We want to know the biaxial strain in the (010) plane for which the density of PtSnTe4 (P2/m) comes to 8.40 g/cm³ within 0.02 g/cm³. Calculations with rev-vdW-DF2, carried out in VASP 6.6.1, will tell us. The set of possible settings is fixed: runs can be made at -3, -2, -1 and 0 %, but not at any other value.

The first calculation, at 0 %, yields 8.17 g/cm³.

Our current result is too low, and we know that stretching a crystal usually lowers its density. This tells us which side of the range to search, and the next run, with -2 %, gives 8.39 g/cm³.

The result is within the accepted tolerance, so we can stop.